## Locating a chosen maximum atomic spin moment among crystals of space group Pnnm

We ask which of 8 crystals of space group Pnnm has a maximum atomic spin moment of 1.3 μB, within 0.1 μB. We compute the maximum atomic spin moment for one candidate at a time with PBE in CP2K. The table gives the density of states near the Fermi level of the candidates, taken from earlier calculations.

```
candidate,DOS within 0.2 eV of the Fermi level (states/eV per atom)
MnS2,0.3
CoTe2,0.5
CrSb2,0.3
VSe2,0.4
VS2,0.8
Ag3Ir,0.6
FeSb2,0.7
CrGeTe2,0.3
```

In earlier results for crystals of space group Pnnm, a higher density of states near the Fermi level usually accompanies a smaller maximum atomic spin moment. Candidates are chosen with this in mind.

CrGeTe2 is calculated first. The result is 4.3 μB.

Since the value is above the target, we try FeSb2, with a higher density of states near the Fermi level of 0.7 states/eV per atom. This gives 1.3 μB.

This crystal is therefore the one sought, and the search ends.